The task is to find which of 9 crystals that contain arsenic has a density of 5.339 g/cm³, within 0.100 g/cm³. The density is calculated for one candidate at a time with r2SCAN in the unnamed code. The table below gives the known mean atomic mass for every candidate.

| candidate | mean atomic mass (u) |
|---|---|
| Ga3AsP2 (P-4m2) | 57.67 |
| ZnBiAsSe (R3m) | 107.06 |
| ZrAs (R3m) | 83.07 |
| Sc2Ta2GaAs (F222) | 99.41 |
| Al3GaAs3P (Pm) | 50.80 |
| In5As2PN2 (R3m) | 78.29 |
| Sr2Au2AsP (P-6m2) | 112.51 |
| AlGa5As6 (R3) | 68.76 |
| Ba2TaAsO6 (Fm-3m) | 62.65 |

The choice of candidate follows a trend from earlier results for crystals that contain arsenic: where the mean atomic mass is higher, the density is mostly higher as well.

Calculation of Al3GaAs3P comes first and gives 3.794 g/cm³. The result is too low, so the next candidate has a higher mean atomic mass: AlGa5As6, with 68.76 u. It gives 5.013 g/cm³. Linear estimate from the last two results: a mean atomic mass of about 73.56 u. Nearest candidate left: In5As2PN2, with 78.29 u, giving 5.815 g/cm³. The search ends without a match. Based on the results so far and the rule that guided the search, the wanted crystal should have a mean atomic mass between 68.76 u and 78.29 u, but none of the untried candidates falls in this range. The closest result came from AlGa5As6, with 5.013 g/cm³.